Which of 13 crystals of three elements has a minimum direct gap of 2.42 eV, within 0.08 eV? The minimum direct gap is calculated for one candidate at a time. The calculations use LDA in FLEUR. A separate method was used for the structures. They were relaxed with HSE06 first. Each candidate comes with a known mean atomic mass. The values are listed here.

| candidate | structure | mean atomic mass (u) |
|---|---|---|
| BaPb3O4 | I4mm | 103 |
| BaHfN2 | P4/nmm | 86 |
| ScAgS2 | P3m1 | 54 |
| CaSiO3 | cubic perovskite | 23 |
| CdGeP2 | I-42d | 62 |
| TiZnO3 | I4/mcm | 32 |
| MgPbP2 | I-42d | 73 |
| HfTiO4 | I-4m2 | 48 |
| Ba2MgS3 | P-3m1 | 66 |
| TiGeO4 | I-4m2 | 31 |
| HfPbN2 | P4/nmm | 103 |
| TiSnO4 | I-4m2 | 38 |
| TiSiO4 | I-4m2 | 23 |

Among crystals of three elements, a higher mean atomic mass mostly goes with a smaller minimum direct gap. Earlier results show this. We use it to pick the next candidate.

1. The first candidate is CdGeP2. Its minimum direct gap comes out at 0.62 eV.
2. The result is below the target. A crystal with a lower mean atomic mass is needed. TiSiO4 has a mean atomic mass of 23 u, and it gives 2.42 eV.

The search ends here. This crystal is the one sought.